Calculations with PBE in the unnamed code tell us at which pressure the maximum zone-centre phonon frequency without LO shift of KSn2Cl5 (I4/mcm) equals 246.91 cm⁻¹ within 0.70 cm⁻¹. Only the settings 0, 1, 2 and 4 GPa are available for a run, and the search stays within them.

A first run at 4 GPa returns 233.51 cm⁻¹.
The search starts at the end of the available range, but the value there is too low. As a result, every remaining candidate lies on one side, and 2 GPa comes next. It yields 236.66 cm⁻¹.
The last step goes the right way but not far enough, so we move on to 0 GPa. It gives 246.83 cm⁻¹.
That is close enough to the target of 246.91 cm⁻¹, and the search ends here.